A search over pressure for the wanted density of AlNi (CsCl type)

The goal is a density of 6.004 g/cm³ for AlNi (CsCl type), within 0.010 g/cm³. We look for the pressure that gives it. The runs use MEAM in LAMMPS. The catch is that runs exist for 0, 1.5, 3 and 4.5 GPa and for nothing in between.

Start with 1.5 GPa. The value comes out at 6.030 g/cm³. Right now we are too high. From physics, pressure raises the density. So the next run should use 0 GPa. That run gives 5.974 g/cm³. The search ends without a match. The results for 0 GPa and 1.5 GPa lie on either side of 6.004 g/cm³. These settings are neighbours, and neither is within the tolerance. 1.5 GPa is closest, with 6.030 g/cm³. Between them, a straight line crosses the target at about 0.8 GPa.